Target: an ionisation energy of 8.04 eV, within 0.01 eV, for NaNbCl6 (single layer). Setting varied: biaxial strain in its plane. Method: r2SCAN+D3(BJ)-ATM in the unnamed plane-wave code. The accessible settings are limited to -3, -1.5, 0, +1.5 and +3 %.

At 0 %, the first run yields 8.00 eV.

This is too low, and a single run does not show which way to go. A second run at +3 % gives 8.06 eV.

A straight line through the last two runs reaches the target at about +2.0 %. The nearest available setting, +1.5 %, gives 8.04 eV.

That result meets the target of 8.04 eV within the tolerance. The search stops after three runs.